At what biaxial strain in the (010) plane does the density of Bi2Sb2Te3S3 (Cm) come to 6.73 g/cm³, within 0.02 g/cm³? The runs below, done with PBE+D3(BJ) in VASP, answer this. I should say that runs are possible at -2, -1, 0, +1 and +2 % and at nothing in between.

Starting at 0 %, the result was 6.63 g/cm³. Up to now the value is too low. It is known that stretching a crystal usually lowers its density. Following that, the search moves on to −2 %, where the result is 6.82 g/cm³.

A linear estimate from the last two runs gives about −1.1 %. The next run was therefore at −1 %, the nearest available setting, with a result of 6.72 g/cm³. This result is close enough to 6.73 g/cm³, so no further runs are needed. The search took three runs in total.